The question is at which uniaxial strain along x the energy above the undeformed crystal of TlBiS2 (R-3m) comes to 3.9 meV/atom, within 0.3 meV/atom. It was answered by calculations with PBE using the unnamed code. Calculations can be performed only at the following settings: -3, -2.4, -1.8, -1.2 and -0.6 %.

A first run was made at -1.2 % and gave 1.0 meV/atom. The result up to this point was too low. This, together with the fact that the energy rises as the crystal is deformed further, led to -1.8 % being calculated next, and 2.2 meV/atom was obtained. Continuing in the same direction, a run was made at -2.4 %, which yielded 4.0 meV/atom. With this, the target was reached to within the tolerance after three runs in total.